# Picking a crystal by its maximum zone-centre phonon frequency without LO shift from crystals that contain oxygen

Which of 10 crystals that contain oxygen has a maximum zone-centre phonon frequency without LO shift of 715.3 cm⁻¹, within 20.0 cm⁻¹? The maximum zone-centre phonon frequency without LO shift is calculated with PBE in the unnamed code, one candidate at a time.

For every candidate, the mean nearest-neighbour distance is already available from previous calculations and is listed below.

| candidate | structure | mean nearest-neighbour distance (Å) |
|---|---|---|
| BaSr2Zr3O9 | P-3m1 | 2.2560 |
| Ca4BiAsO | I4mm | 2.6374 |
| HfSi2O6 | C222 | 1.6641 |
| SnTeO5 | Pnma | 1.8624 |
| BaLiScTeO6 | F-43m | 2.1135 |
| LaLu2BiO6 | P-3m1 | 2.2387 |
| ZrTi2Pb3O9 | P-3m1 | 2.1060 |
| In2CO | P3m1 | 2.2110 |
| CaMnO2 | I4_1/amd | 2.2904 |
| LuScAlBiO6 | R3 | 2.0432 |

Earlier results for crystals that contain oxygen show that those with a larger mean nearest-neighbour distance mostly have a lower maximum zone-centre phonon frequency without LO shift. This guides the choice of candidates.

The first candidate is HfSi2O6, with a maximum zone-centre phonon frequency without LO shift of 1121.5 cm⁻¹. The value exceeds the target, so the next candidate has a larger mean nearest-neighbour distance. BaLiScTeO6, at 2.1135 Å, gives 724.5 cm⁻¹. The crystal fits the target 715.3 cm⁻¹. The search is finished.